## Worked problem: a target longitudinal speed of sound among crystals of three elements

Sought is a crystal among 12 crystals of three elements whose longitudinal speed of sound lies within 0.200 km/s of 3.152 km/s. Calculations use PBEsol in GPAW 26.7.0, one candidate after another. The mean nearest-neighbour distance of each candidate is known from earlier calculations:

```json
[
  {"candidate": "YPtBi", "structure": "half-Heusler", "mean nearest-neighbour distance (Å)": 2.876},
  {"candidate": "Si3SnC4", "structure": "P-43m", "mean nearest-neighbour distance (Å)": 1.940},
  {"candidate": "Cd2SeS", "structure": "P3m1", "mean nearest-neighbour distance (Å)": 2.548},
  {"candidate": "MnNiSb", "structure": "half-Heusler", "mean nearest-neighbour distance (Å)": 2.518},
  {"candidate": "Zr3HfN4", "structure": "P4/mmm", "mean nearest-neighbour distance (Å)": 2.256},
  {"candidate": "BaSrPb4", "structure": "P2_1/m", "mean nearest-neighbour distance (Å)": 3.174},
  {"candidate": "CsAlS2", "structure": "C2/c", "mean nearest-neighbour distance (Å)": 2.600},
  {"candidate": "AlCuTe2", "structure": "I-42d", "mean nearest-neighbour distance (Å)": 2.573},
  {"candidate": "SiGe4Sn", "structure": "P3m1", "mean nearest-neighbour distance (Å)": 2.466},
  {"candidate": "Al2AsP", "structure": "Pmn2_1", "mean nearest-neighbour distance (Å)": 2.392},
  {"candidate": "LiPbH3", "structure": "cubic perovskite", "mean nearest-neighbour distance (Å)": 2.025},
  {"candidate": "NbCoGe", "structure": "half-Heusler", "mean nearest-neighbour distance (Å)": 2.444}
]
```

Among crystals of three elements, a larger mean nearest-neighbour distance has mostly gone with a lower longitudinal speed of sound in earlier results, so the search uses this as a guide. Candidate one, AlCuTe2, has a longitudinal speed of sound of 4.149 km/s. That is too high, so a crystal with a larger mean nearest-neighbour distance comes next: CsAlS2, with a mean nearest-neighbour distance of 2.600 Å. It gives 3.034 km/s. That matches the target of 3.152 km/s, and the search stops after two runs.